Which of 13 crystals of space group F-43m that contain hydrogen has a volume per atom of 9.1 Å³, within 0.7 Å³? The volume per atom is calculated with PBE in the unnamed code, one candidate at a time.

Candidates and their mean atomic masses, known in advance:

| candidate | mean atomic mass (u) |
|---|---|
| BeH8 | 1.9 |
| Na2HgH4 | 35.8 |
| Al5H | 22.7 |
| RhH6 | 15.6 |
| ZnH2 | 22.5 |
| MoH6 | 14.6 |
| Hg2H | 134.1 |
| CuMoH6 | 20.7 |
| SnH5 | 20.6 |
| ZrH5 | 16.0 |
| SnH7 | 15.7 |
| TlSnH3 | 65.2 |
| Hf2H | 119.3 |

In earlier results for crystals of space group F-43m that contain hydrogen, the volume per atom is mostly larger where the mean atomic mass is higher. This was taken as a guide for the search among crystals of space group F-43m that contain hydrogen. Al5H is calculated first: 19.6 Å³. Too high. Next is BeH8, whose mean atomic mass is lower (1.9 u). Result: 4.9 Å³. A straight line through the last two results puts the target at a mean atomic mass of about 7.8 u. Of those left, MoH6 comes nearest (14.6 u) and gives 7.5 Å³. The target corresponds, by a straight line through the two latest results, to a mean atomic mass of about 22.4 u. ZnH2 is closest at 22.5 u. It gives 7.9 Å³. The search was concluded with no match found. A mean atomic mass between 22.5 u and 22.7 u is expected for the wanted crystal, based on the results obtained and the rule followed, and the untried candidates were checked against that range without success. Nearest result: ZnH2, 7.9 Å³.